At what pressure does the change in volume per atom of PtS (P4_2/mmc) come to -5.1 %, give or take 0.2 %? This search answers the question with PBE calculations run in VASP. Runs are available at 2.5, 5, 7.5 and 10 GPa and at no other settings.

A first calculation at 5 GPa returns -3.6 %. The result is too high, but a single run says nothing about which way to go. A second run at 10 GPa gives -6.7 %. At 7.5 GPa, the available setting closest to the linear estimate of 7.4 GPa from the last two runs, the result is -5.2 %. With this result inside the tolerance, we stop after three runs.

The following table gathers the runs described above, kept in the order in which they were done.

```
pressure (GPa)  change in volume (%)
5                               -3.6
10                              -6.7
7.5                             -5.2
```